The question taken up next concerns Sc4InN5 (R-3m): which biaxial strain in the (0001) plane gives it a density of 5.18 g/cm³, to within 0.02 g/cm³? It is settled by calculations with MACE-MPA-0 in MACE 0.3.16. Calculations are available at -3, -2, -1 and 0 % and at no other settings.

At 0 %, the starting point, the result is 5.13 g/cm³. The value so far is too low. Since stretching a crystal usually lowers its density, the next setting is -2 %, which gives 5.29 g/cm³. A straight line through the last two runs reaches the target at about -0.6 %. The nearest available setting is -1 %, which gives 5.21 g/cm³. Although the results for the neighbouring settings -1 % and 0 % enclose the target of 5.18 g/cm³, both remain outside the tolerance. The best of them is -1 %, which gives 5.21 g/cm³. By linear interpolation the target would be reached at about -0.6 %.